We determine the biaxial strain in the (0001) plane at which the density of Li2Zn2AsP (R3m) reaches 3.969 g/cm³ to within 0.010 g/cm³, using PBE calculations in GPAW. The settings considered here are limited to 0, +1.2, +2.4 and +3.6 %.

An initial run at 0 % yields 4.129 g/cm³.

The present value is too high. Because stretching a crystal usually lowers its density, the appropriate next setting is +2.4 %, and this yields 3.976 g/cm³.

The result agrees with 3.969 g/cm³ to within the tolerance, so the search ends here, after two runs in total.